The density of Ge3Sn3N8 (R3) should reach 6.10 g/cm³ within 0.01 g/cm³. The biaxial strain in the (0001) plane is varied to find the point. Method: PBE, program: VASP. The choice is limited to -0.8, 0, +0.8 and +1.6 %. Runs at other settings are not possible.

The search starts at 0 %, which gives 6.03 g/cm³. Current value: too low. Since stretching a crystal usually lowers its density, the search moves toward −0.8 %. The run at −0.8 % gives 6.10 g/cm³. The value is within the tolerance. The target was 6.10 g/cm³. Runs made: two runs.